## Finding a wanted density among crystals that contain mercury

Using MACE with MACE-MPA-0, we go through 11 crystals that contain mercury, one at a time, to find a density of 7.1 g/cm³ within 0.1 g/cm³. Here are the candidates together with their known mean atomic mass.

```
candidate           mean atomic mass (u)
Mg3Hg2Se5 (I-4m2)                  86.90
CdHg2Te2Se (P3m1)                 141.29
Cd2HgTe2Se (I-4m2)                126.60
Ba2CuHgO4 (P4/mmm)                 75.35
HgPd2Pt (C2/m)                    152.13
HgPbSeS (P4/mmm)                  129.71
MnHg5Te4Se2 (Cm)                  143.85
Hg5Se2S3 (R3m)                    125.71
Zn2Hg2TeSeS2 (Pm)                 100.33
MgHgS2 (P3m1)                      72.25
KHg2 (Imma)                       146.76
```

In earlier results for crystals that contain mercury, mean atomic mass and density mostly rise together: a higher mean atomic mass tends to mean a higher density. The first candidate is CdHg2Te2Se, with a density of 6.8 g/cm³. With the result below the target, the next choice is MnHg5Te4Se2, which has a higher mean atomic mass of 143.85 u. Its result is 7.0 g/cm³. This crystal is the one we were looking for, and the search stops here.